The task is to find which of 14 crystals that contain indium has a band gap of 0.268 eV, within 0.030 eV. The band gap is calculated for one candidate at a time, with revPBE+D3(BJ) in CP2K. The crystal structures had been relaxed beforehand with a different method, PBEsol. The table below gives the mean atomic mass of each candidate, which is already known.

\begin{tabular}{lrr}
\hline
candidate & structure & mean atomic mass (u) \\
\hline
AlIn2P3 & I-4m2 & 58.3 \\
Ba4Mg2In2SiGe3 & Fmm2 & 89.5 \\
Ba4Mg2In2Si3Ge & Fmm2 & 82.0 \\
La4InCuO8 & C2/m & 61.6 \\
InCuAuSn & P3m1 & 123.5 \\
AlGaIn2S6 & P-6m2 & 51.9 \\
AlGaInAs3 & Imm2 & 72.7 \\
GaInN2 & Cm & 53.1 \\
Al3GaInSb5 & Imm2 & 87.4 \\
In2Pb & antifluorite & 145.6 \\
AlInBAs3 & Imm2 & 62.9 \\
GaInSb2 & R-3m & 107.0 \\
In2CuAu & P-3m1 & 122.5 \\
In2O3 & Pnma & 55.5 \\
\hline
\end{tabular}

Since earlier results for crystals that contain indium show that a higher mean atomic mass mostly comes with a smaller band gap, we choose the next candidate with this in mind. The search starts with In2O3, for which the result is 0.403 eV. The value is too high. A higher mean atomic mass should help, so we take AlInBAs3, whose mean atomic mass is 62.9 u, and obtain 0.292 eV. We have therefore found the crystal in question and can stop here.